For TaW (Cmmm), find the thickness of a film with (100) faces that gives a mean nearest-neighbour distance of 2.7163 Å, within 0.0030 Å. Method PBEsol, program unnamed. Only 4.8, 8, 11.2 and 14.4 Å are available as settings.

Run 1, at 4.8 Å, gives 2.6470 Å.
With the first run at an end of the range and its value too low, only one direction is left. Running 11.2 Å gives 2.6963 Å.
Moving further the same way, to 14.4 Å: 2.7157 Å.
That meets the target of 2.7163 Å within tolerance after three runs. Search complete.